# Which pressure gives AlB2N3 (C2/m) the lattice parameter a we want

What pressure puts the lattice parameter a of AlB2N3 (C2/m) at 13.148 Å? Within 0.030 Å is good enough. We try settings one by one with rev-vdW-DF2 in Quantum ESPRESSO 7.5. We can't pick any setting we like. We can run at 0, 0.5, 1, 1.5 and 2 GPa, and only there.

We start at 1 GPa. That gives 13.413 Å. Right now we are too high. Here is the physics: pressure usually shortens the lattice parameters. That points to 2 GPa. The result is 13.150 Å. That is within the tolerance. We stop here.